# The band gap of Ge2N2O (Cmc2_1) as a function of share of Ge replaced by Si

We determine the share of Ge replaced by Si at which the band gap of Ge2N2O (Cmc2_1) reaches 4.981 eV, within 0.100 eV, using PBEsol calculations in VASP. Calculations are available only at 0, 25, 50, 75 and 100 %.

Starting at 50 %, we obtain 3.829 eV.
The result lies below the target. To establish the direction, a second run at 100 % is needed, and it gives 4.936 eV.
This value falls within the tolerance, and no further runs are needed.